To identify, among 8 crystals of space group Cmcm, a crystal with a maximum zone-centre phonon frequency without LO shift of 380.6 cm⁻¹ to within 10.0 cm⁻¹, r2SCAN calculations in GPAW 26.7.0 are carried out for one candidate after another.

The candidates, together with their mean atomic mass, already known, are set out below.

```
candidate	mean atomic mass (u)
CuAgS	68
CaSi	34
MgAg	66
YAg	98
HfAl	103
HfPt	187
Si	28
CuAgSe	83
```

The choice is guided by earlier results for crystals of space group Cmcm, in which the maximum zone-centre phonon frequency without LO shift is mostly lower where the mean atomic mass is higher.

First in line is CuAgSe, with a calculated maximum zone-centre phonon frequency without LO shift of 217.5 cm⁻¹.

This is too low, so a crystal with a lower mean atomic mass is taken next: Si, whose mean atomic mass is 28 u. It gives 535.2 cm⁻¹.

Joining the last two results by a straight line suggests a mean atomic mass near 55 u. Among those left, MgAg (66 u) is the nearest and gives 225.2 cm⁻¹.

Of the candidates not yet calculated, CaSi, with a mean atomic mass of 34 u, lies nearest to the linear estimate of 47 u. It gives 377.8 cm⁻¹.

The result agrees with the target of 380.6 cm⁻¹ to within the tolerance, so this crystal is the one required.